Here we look for a crystal with an effective hole mass of 2.3 mₑ, within 0.1 mₑ, among 11 crystals that contain gallium. One candidate at a time is calculated with PBE+D3 using SIESTA 5.4.2.

Earlier calculations give the band gap of each candidate, listed in the table below.

| candidate | structure | band gap (eV) |
|---|---|---|
| Lu2AlGaO6 | R3 | 4.1 |
| Ga3In2N5 | C2 | 0.6 |
| Al2GaInSiO8 | Cm | 2.3 |
| Ga3AlN4 | Pm | 2.3 |
| Cs3RbGa4S8 | C2 | 3.1 |
| CsRb3Ga4S8 | C2 | 3.0 |
| AlGa4As5 | I-4 | 0.7 |
| GaInP2 | Cm | 1.0 |
| Ga7InSe4S4 | Cm | 0.9 |
| AlGaInP3 | Cm | 1.1 |
| Al2GaAsP2 | I-4m2 | 1.6 |

Since earlier results for crystals that contain gallium show that a larger band gap mostly comes with a larger effective hole mass, the band gap gives us a hint about where to look.

1. As a first try, GaInP2 gives 0.2 mₑ.
2. Because the result is too low, we choose Cs3RbGa4S8, whose band gap of 3.1 eV is larger. Its result is 2.1 mₑ.
3. This is too low, so a crystal with a larger band gap is taken next: Lu2AlGaO6, with 4.1 eV. It gives 2.3 mₑ.

This crystal matches the target, which ends the search after three runs.